UPET calculations with PET-OMat-S guide the search. The target is a density of 8.882 g/cm³ for TbInCu (P-62m), within 0.007 g/cm³. We vary the biaxial strain in the (0001) plane. We restrict the search to the settings we can compute, which are -2.25, -1.5, -0.75 and 0 %.

The search starts at 0 %, with a result of 8.754 g/cm³. Our current result is too low. Because stretching a crystal usually lowers its density, we choose −1.5 % next. That run gives 8.855 g/cm³.

The last two runs give a linear estimate of about −1.90 %. We choose −2.25 %, the closest setting, and find 8.886 g/cm³. This is close enough. We end the search here.